## Finding a crystal among crystals with the zinc-blende structure that has the wanted maximum zone-centre phonon frequency without LO shift

Question: which of 10 crystals with the zinc-blende structure reaches a maximum zone-centre phonon frequency without LO shift of 358 cm⁻¹, to within 20 cm⁻¹? Candidates are run one after another with r2SCAN in the unnamed plane-wave code.

Here is the mean atomic mass of every candidate, known beforehand:

```
candidate,mean atomic mass (u)
BeS,20.5
AlN,20.5
CoN,36.5
BN,12.4
ZnS,48.7
GaSb,95.7
GaP,50.3
GaN,41.9
ZnN,39.7
InP,72.9
```

Earlier results for crystals with the zinc-blende structure show that those with a higher mean atomic mass mostly have a lower maximum zone-centre phonon frequency without LO shift. This helps decide which candidate to try next.

The first candidate is BN, with a maximum zone-centre phonon frequency without LO shift of 1043 cm⁻¹. That is too high, so next comes a crystal with a higher mean atomic mass: InP, at 72.9 u. It gives 296 cm⁻¹. Since that is too low, we pick GaP, whose mean atomic mass is lower at 50.3 u. Its result is 360 cm⁻¹. This crystal is the one we were after, and the search ends.